Strain normal to the plane of MnCoNi6 (P4/mmm) as a function of biaxial strain in the (001) plane

The aim of this series of runs is to find the biaxial strain in the (001) plane at which the strain normal to the plane of MnCoNi6 (P4/mmm) reaches 0.993 %, within 0.200 %. Each run is an MEAM calculation in LAMMPS 22 Jul 2025. Because runs are possible only at -1.6, -0.8, +0.8 and +1.6 %, any setting outside this list lies beyond what the data set can address.

At +1.6 %, the starting point, the calculation yields -1.879 %.

The result up to here was too low. Given that a crystal that is stretched in a plane usually gets thinner across it, the appropriate next setting was -0.8 %, and it gave 0.955 %. With this the search was complete, since the result is within the tolerance.